Finding the pressure that gives Sr2CrN3 (P-1) a chosen lattice parameter a

The question here is at which pressure the lattice parameter a of Sr2CrN3 (P-1) reaches 5.71 Å, to within 0.01 Å. We answer it with MS2 calculations in VASP 6.6.1. The calculations can only be run at the following settings: 0, 3, 6 and 12 GPa.

The first run, at 12 GPa, gives 5.43 Å. The result so far is too low. Since pressure usually shortens the lattice parameters, the next setting should lie on the side that corrects this, so we ran 6 GPa, which gave 5.55 Å. Drawing a straight line through the last two results, we expect the target near -2.0 GPa. We take the closest setting we can, 0 GPa, and get 5.71 Å. This result meets the target within the tolerance, so we stopped the search at this point.